Calculations with PBEsol in GPAW were used to establish the pressure at which WMo6C7 (P-6m2) attained a lattice parameter a of 2.879 Å, with a tolerance of 0.001 Å. The grid of settings comprised 0, 2, 4 and 6 GPa only.

Starting at 6 GPa, we obtained 2.874 Å. The value obtained so far was too low. Since pressure usually shortens the lattice parameters, the next run used 2 GPa, which gave 2.885 Å. A linear estimate from the last two runs placed the target near 4.2 GPa, so the next run was made at 4 GPa, the closest available setting. It gave 2.879 Å. The value was within the tolerance, and the search was complete after three runs.